The maximum zone-centre phonon frequency without LO shift of crystals of three elements: a targeted search

Which of 9 crystals of three elements has a maximum zone-centre phonon frequency without LO shift of 1349 cm⁻¹, within 20 cm⁻¹? We answer this by calculating one candidate at a time with PET-OMAD-S in UPET 0.3.1.

For each candidate, the mean nearest-neighbour distance is known from previous calculations, as listed here.

| candidate | mean nearest-neighbour distance (Å) |
|---|---|
| VWSi4 (Cmmm) | 2.56 |
| NbAl6W (P4/mmm) | 2.69 |
| TaMoN2 (Pmma) | 2.17 |
| Cu3Ag3Sn2 (P4mm) | 2.73 |
| RbCdCl3 (cubic perovskite) | 2.80 |
| Al6AsP5 (Cm) | 2.37 |
| ScH2Cl (P6/mmm) | 2.13 |
| HgCdSe2 (R3m) | 2.64 |
| Nb5MoN6 (Amm2) | 2.18 |

The choice is guided by earlier results for crystals of three elements. In those, crystals with a larger mean nearest-neighbour distance mostly show a lower maximum zone-centre phonon frequency without LO shift. The first calculation, for NbAl6W, gives 366 cm⁻¹. We are below the target and go to a smaller mean nearest-neighbour distance: the calculation for ScH2Cl, with a mean nearest-neighbour distance of 2.13 Å, yields 1346 cm⁻¹. This value matches the target of 1349 cm⁻¹, so the crystal is the one sought, and we stop here.